Question: at what biaxial strain in the (0001) plane does the density of Ga2AsBr (R3m) reach 4.29 g/cm³, within 0.01 g/cm³? I answered this with rev-vdW-DF2 calculations in VASP 6.6.1. There are no runs outside -1, -0.5, 0, +0.5 and +1 %, so intermediate settings cannot be checked.

Starting at 0 % gives 4.32 g/cm³. The last value is too high, and stretching a crystal usually lowers its density. The next setting is therefore +1 %, with a result of 4.27 g/cm³. From a linear estimate the target lies at about +0.60 %, so next is +0.5 %, the closest available. It gives 4.29 g/cm³. That is within the tolerance of the target, so the search stops here after three runs.